# Screening crystals of the Cu3Au type for a target transverse speed of sound

This entry records a search among 11 crystals of the Cu3Au type for one with a transverse speed of sound of 2.085 km/s, within 0.080 km/s. Candidates are calculated one after another with PET-OMat-S, using UPET 0.3.1.

Earlier calculations give the following volume per atom for the candidates:

\begin{tabular}{lr}
\hline
candidate & volume per atom (Å³) \\
\hline
Ac3La & 42.954 \\
FeIr3 & 13.913 \\
InAg3 & 19.001 \\
YAu3 & 20.712 \\
PrTl3 & 28.872 \\
FePd3 & 14.691 \\
AgRh3 & 14.872 \\
Ni3Ru & 11.656 \\
AlCu3 & 12.414 \\
MnPt3 & 15.091 \\
Co3Ni & 10.824 \\
\hline
\end{tabular}

Earlier results for crystals of the Cu3Au type show that those with a larger volume per atom mostly have a lower transverse speed of sound, which guides the choice of candidate. The search starts with FePd3, which gives 2.487 km/s. The value is above the target. The next candidate has a larger volume per atom: YAu3, at 20.712 Å³, which gives 0.900 km/s. The last two results, joined by a straight line, reach the target at a volume per atom of approximately 16.216 Å³. The next candidate is therefore MnPt3 (15.091 Å³), giving 2.052 km/s. With this result the crystal sought has been found, and the search ends.